The volume per atom of Ti3MoSi3Ge (Pm) depends on the biaxial strain in the (001) plane. We seek the setting that gives 14.86 Å³, within 0.03 Å³, using calculations with PBE in Quantum ESPRESSO. The admissible settings for a run are -1.5, 0, +1.5 and +3 %. No other values can be treated.

At 0 %, the initial run gives 15.04 Å³.
As the value found so far is too high and stretching a crystal usually gives it more volume, the search continues with −1.5 %. The result at this setting is 14.85 Å³.
This lies within the tolerance of the target, and the search ends here after two runs.